Which of 9 crystals that contain yttrium has a bulk modulus of 204.57 GPa, within 2.00 GPa? To find out, the bulk modulus is calculated with PET-OMAD-S+D3(BJ) in UPET 0.3.1, one candidate at a time. From earlier calculations, the volume per atom of each candidate is already known:

| candidate | structure | volume per atom (Å³) |
|---|---|---|
| YAl2In2N5 | Cm | 13.4 |
| YSc6N7 | R-3m | 11.3 |
| YScAl2N4 | P-42m | 12.8 |
| YSc2AlN4 | Cmme | 11.2 |
| YInN2 | I4_1/amd | 13.2 |
| YSc2GaN4 | Cmmm | 11.2 |
| Y2Sc3GaN6 | C2/m | 11.7 |
| Y2Sc3AlN6 | C2/m | 11.5 |
| YSc3InN5 | Cm | 11.8 |

Within crystals that contain yttrium, earlier results link a larger volume per atom to a lower bulk modulus in most cases. That link steers the choice. The first candidate is YSc6N7, with a bulk modulus of 198.73 GPa. The value is below the target, so the next choice is YSc2AlN4, with a smaller volume per atom of 11.2 Å³, and it gives 204.17 GPa. That matches the target of 204.57 GPa within the tolerance, so the search ends with this crystal.